## Finding the right biaxial strain in the (100) plane for a chosen mean nearest-neighbour distance in Ga3AlAs4 (Pmm2)

The question here is which biaxial strain in the (100) plane brings the mean nearest-neighbour distance of Ga3AlAs4 (Pmm2) to 2.4650 Å, within 0.0020 Å. We answer it with PBEsol calculations in VASP. The possible settings are -2, -1, 0, +1 and +2 %. Runs at other values are not an option.

The first run, at 0 %, gives 2.4518 Å. The value so far is too low. Since stretching a crystal usually moves its atoms apart, the next setting to try is +1 %, which gives 2.4598 Å. A straight line through the last two runs reaches the target at about +1.6 %. The nearest available setting is +2 %, which gives 2.4663 Å. With this result inside the tolerance, the search is complete after three runs.